Using the unnamed code with PBEsol, several runs were made to find the strain along [001] under uniaxial stress at which CuSbS2 (Pnma) has a uniaxial stress of -0.4 GPa, allowing a difference of 0.1 GPa. No settings other than -1, -0.5, +0.5 and +1 % can be used in the calculations.

The value at -1 %, the first setting tried, is -0.7 GPa.
At this stage the value is too low. Since more stretching needs more tensile stress, the search moved to +0.5 %, and the calculation there gave 0.4 GPa.
Following a straight line through the last two points, the target should be reached at about -0.59 %. At -0.5 %, the closest setting available, the result is -0.4 GPa.
The result is within the tolerance, so the search is complete after three runs.